## W (bcc): locating a target Fermi velocity as a function of biaxial strain in the (001) plane

For W (bcc), the biaxial strain in the (001) plane yielding a Fermi velocity of 8.23 ×10⁵ m/s to within 0.01 ×10⁵ m/s is sought. PBE calculations with Quantum ESPRESSO 7.5 are used for this purpose. Calculations were restricted to -3, -2, -1 and 0 %.

A value of 8.26 ×10⁵ m/s results from the initial calculation at −3 %.

The value from the first run at an extreme setting was found to be too high, which left settings on one side only. −2 % was taken next and gave 8.23 ×10⁵ m/s.

With this value, the target of 8.23 ×10⁵ m/s is reached within the tolerance after two runs, and the search was stopped.